Which of 15 crystals that contain tantalum has a mean nearest-neighbour distance of 2.448 Å, within 0.030 Å? To answer this, we calculated the mean nearest-neighbour distance of the candidates one at a time, with r2SCAN+rVV10 in the unnamed code. The following table lists the candidates together with their mean atomic mass, known in advance.

| candidate | structure | mean atomic mass (u) |
|---|---|---|
| NaLiTaNbO6 | R3 | 39.98 |
| Ta2Al3Pt | P6_3/mmc | 106.32 |
| TaSn2BiO6 | Amm2 | 72.33 |
| TaNbPdSe6 | Cm | 94.90 |
| Sc2TaVO8 | I-4 | 37.48 |
| Ba2LaTaO6 | Fm-3m | 69.05 |
| TaVMoO8 | P1 | 41.44 |
| Ba2TaInO6 | Fm-3m | 66.64 |
| TaCu3Te4 | P-43m | 110.25 |
| Ba2TaRuO6 | Fm-3m | 65.27 |
| TaNbAl2Pb4O12 | I4/mmm | 67.43 |
| LuTaO4 | Pc | 69.99 |
| TaNbAg2O6 | R-3 | 58.56 |
| Ta2Re2Te7Se | P3m1 | 142.21 |
| TaCo5 | C2/m | 79.27 |

The selection was guided by the trend seen earlier for crystals that contain tantalum, in which a higher mean atomic mass mostly comes with a larger mean nearest-neighbour distance. For LuTaO4, the first candidate, the mean nearest-neighbour distance turned out to be 1.951 Å. That was lower than wanted, so the search continued with TaCu3Te4, which has a higher mean atomic mass at 110.25 u. Its result was 2.596 Å. From a linear estimate based on the last two results we expected the target near a mean atomic mass of 101.01 u, so we took Ta2Al3Pt, the closest remaining candidate at 106.32 u, and obtained 2.623 Å. The value for Ta2Al3Pt went the wrong way, contrary to the rule we had assumed, so other influences besides the mean atomic mass must play a part. We kept searching. Since the value lay above the target, the next candidate was TaNbPdSe6, which has a lower mean atomic mass of 94.90 u, and its calculation returned 2.527 Å. The last two results, joined by a straight line, suggest a mean atomic mass of about 85.50 u. The nearest remaining candidate is TaCo5 (79.27 u), for which we found 2.440 Å. The search therefore stopped with this crystal as the one being looked for.